### Progress on a search of crystals of space group Immm by bulk modulus

This search covers 15 crystals of space group Immm. The aim is a bulk modulus of 328 GPa, with a tolerance of 8 GPa, and the bulk modulus is computed with PET-OMAD-S in UPET 0.3.1 for one candidate at a time.

For each candidate, the volume per atom is known from previous calculations, as listed below.

```
candidate,volume per atom (Å³)
Sc2TeS2,24.132
Hf3SiO8,11.177
FeW2B2,10.124
Cs2PtS2,27.884
CuAu3Sn2,18.766
YIn2N3,13.166
Ag5Br2Cl3,21.246
Zr2TiN3,11.016
Sn3SbAs2,24.915
WSn3O8,12.304
WMo3Si8,13.298
GaBSbAs,18.051
Ta2SiGe,15.929
Pb5SeS4,26.269
La3Mo2N3O4,13.451
```

Earlier results for crystals of space group Immm show that those with a larger volume per atom mostly have a lower bulk modulus. We use this to guide the choice of candidates.

A first run for Sn3SbAs2 yields 61 GPa. Too low. We therefore moved to a smaller volume per atom and took Zr2TiN3, with 11.016 Å³. It yields 242 GPa. The target lies higher, so we went to a crystal with a smaller volume per atom: FeW2B2, at 10.124 Å³, which gives 323 GPa. This crystal meets the target within the tolerance, so no further candidates were needed after three runs.